At which pressure does the mean nearest-neighbour distance of Cu5Ir (R-3m) attain 2.359 Å, within a tolerance of 0.002 Å? This question is addressed by PBEsol calculations in VASP 6.6.1. In the present work, only the settings 0, 1.5, 3 and 6 GPa were accessible to calculation.

The first run, at 6 GPa, gives 2.340 Å. The current value is too low. As pressure usually brings the atoms closer together, the appropriate next setting is 1.5 GPa, for which the calculation returned 2.368 Å.

A linear estimate from the last two runs gives about 2.9 GPa. The nearest setting that can be used is 3 GPa, yielding 2.358 Å. With this result inside the tolerance, the search is complete after three runs in total.